At which biaxial strain in its plane does ZrHfSe4 (single layer) attain an ionisation energy of 6.147 eV, within a tolerance of 0.010 eV? Calculations with HSE06@PBE in GPAW 26.7.0 are used to answer this. All calculations were performed on structures that had been relaxed beforehand with PBEsol. The set of admissible settings is restricted to 0, +0.8, +1.6 and +2.4 %.

Starting at 0 %, the value obtained is 5.904 eV.
With the first run placed at the limit of the range and its value below the target, the choice of direction is fixed. The workflow proceeds to +1.6 %, for which the result is 6.073 eV.
On a linear estimate from the last two runs, the target lies near +2.30 %. The closest setting available is +2.4 %, and the result there is 6.151 eV.
As this lies within the tolerance, the search terminates here.